## Matching an effective electron mass within crystals that contain chlorine

This search goes through 10 crystals that contain chlorine until one reaches an effective electron mass of 0.38 mₑ within 0.01 mₑ. Calculations use PBE in VASP, one candidate at a time.

The band gap of each candidate is known from earlier calculations:

\begin{tabular}{lr}
\hline
candidate & band gap (eV) \\
\hline
KTlCl2 (P-3m1) & 3.699 \\
K5PS4Cl2 (Amm2) & 2.774 \\
CsBa2AsCl2 (P-6m2) & 1.052 \\
BaCdCl2F2 (R-3m) & 2.646 \\
Cs2SnPbBr3Cl3 (Pm) & 1.428 \\
CsMgCl3 (P6\_3/mmc) & 5.111 \\
BiClO (P4/nmm) & 2.604 \\
Cs2AgSbCl6 (Fm-3m) & 1.379 \\
CsRb3ICl3 (Pm-3m) & 4.379 \\
Rb3BiSbCl9 (P3m1) & 2.763 \\
\hline
\end{tabular}

For crystals that contain chlorine, earlier results link a larger band gap to a larger effective electron mass in most cases. This trend guides which candidate is tried next.

Starting with Rb3BiSbCl9, we obtain an effective electron mass of 1.00 mₑ.

Too high. The next candidate, CsBa2AsCl2, has a smaller band gap of 1.052 eV and gives 0.33 mₑ.

A straight line through the last two results puts the target at a band gap of about 1.180 eV. Of the remaining candidates, Cs2AgSbCl6 comes nearest (1.379 eV) and gives 0.35 mₑ.

Joining the last two results by a straight line gives a band gap of about 1.870 eV. Cs2SnPbBr3Cl3, with 1.428 eV, is nearest among those left and yields 0.22 mₑ.

Cs2SnPbBr3Cl3 goes against the rule of thumb: its result is further from the target, so other factors besides the band gap matter. Since the value is too low, we choose BiClO, whose band gap is larger at 2.604 eV. The result is 0.39 mₑ.

With this result, the sought crystal is found and the search is complete.